Task: among 14 crystals that contain beryllium, find one whose band gap is 6.10 eV, within 0.30 eV. The band gap comes from HSE06@PBE calculations in GPAW, done one at a time. Relaxation of the structures was done earlier, using PBE. The known mean atomic masses of the candidates are listed below.

| candidate | structure | mean atomic mass (u) |
|---|---|---|
| LiBeBi | P4/nmm | 74.98 |
| BaBeS4 | P2_1/c | 45.76 |
| Be3CdO4 | I-42m | 25.43 |
| ZnBe5O6 | Cm | 17.20 |
| BeCdSi2P4 | I-4 | 37.69 |
| Zn3BeTe4 | Cc | 89.44 |
| BeSe | zinc blende | 43.99 |
| LiBeSb | P6_3/mmc | 45.90 |
| Ca2Be4AsP3 | Cm | 28.40 |
| Be3HgSeS3 | P3m1 | 50.35 |
| MgBe3O4 | Cm | 14.42 |
| BeGeAs2 | I-42d | 57.87 |
| BeF2 | P6_222 | 15.67 |
| BeS | wurtzite | 20.54 |

Earlier results for crystals that contain beryllium show that those with a higher mean atomic mass mostly have a smaller band gap. This guides the choice of the next candidate. For a start, LiBeBi is taken. Its band gap is 0.83 eV. That is too low, so the next candidate has a lower mean atomic mass: Ca2Be4AsP3, with 28.40 u. It gives 1.40 eV. The result is below the target. A crystal with a lower mean atomic mass is next, MgBe3O4 at 14.42 u, and it gives 7.28 eV. A straight line through the last two results puts the target at a mean atomic mass of about 17.23 u. Of the remaining candidates, ZnBe5O6 comes nearest, with 17.20 u, and gives 6.00 eV. That matches the target of 6.10 eV, so this is the crystal sought. The search stops here.